Using the unnamed code at the LDA level, I search for the share of Ga replaced by Al that brings the formation energy of Ga6As3P2N (Cm) to -0.485 eV/atom, with a tolerance of 0.010 eV/atom. I could only run calculations at 0, 16.7, 66.7, 83.3 and 100 %, so the answer is restricted to these settings.

At 0 %, the first calculation yields -0.284 eV/atom.

My first result, obtained at one limit of the settings, exceeded the target. With only one direction left to explore, I ran 16.7 % next and obtained -0.361 eV/atom.

The last two runs, joined by a straight line, put the target at roughly 44 %. At 66.7 %, the nearest available setting, I find -0.457 eV/atom.

A linear estimate from the last two points gives about 81 %. I therefore run at 83.3 %, the nearest available setting, and get -0.486 eV/atom.

This matches the target of -0.485 eV/atom within the tolerance, so I stopped the search after four runs.

Below, the runs appear in the order of their execution.

```
share replaced (%)  formation energy (eV/atom)
0                                       -0.284
16.7                                    -0.361
66.7                                    -0.457
83.3                                    -0.486
```